Among 9 films with (001) faces that contain arsenic, a density of states near the Fermi level of 0.849 states/eV per atom, within 0.010 states/eV per atom, is sought. Each candidate is calculated in turn with PBE in VASP 6.6.1. For each candidate, the mean nearest-neighbour distance from earlier calculations is:

```
candidate	crystal structure	film	mean nearest-neighbour distance (Å)
LiCoAs(001)	P4/nmm	12.3 Å	2.4619
Ga2Co3NiAs2(001)	–	9 Å, Ni at the surface	2.3528
In5As3P2(001)	–	14 Å, P at the surface	2.7655
BaPtAs(001)	P2_13	10.2 Å	2.7130
HfVAs(001)	–	7 Å, As at the surface	2.6422
VAs(001)	Pnma	12.5 Å	2.4486
AlIn2As3(001)	–	8 Å, In at the surface	2.6519
MoAs(001)	Pnma	9.7 Å	2.4992
Rh3Ge2As(001)	–	10 Å, As at the surface	2.4750
```

Among films with (001) faces that contain arsenic, those with a larger mean nearest-neighbour distance have mostly had a lower density of states near the Fermi level in earlier results, and the search uses this.

The first candidate is MoAs(001), with a density of states near the Fermi level of 0.768 states/eV per atom. The result lies below the target, so VAs(001) is tried next, as its mean nearest-neighbour distance is smaller (2.4486 Å). It gives 0.850 states/eV per atom. This is within the tolerance, and the search stops at this crystal after two runs.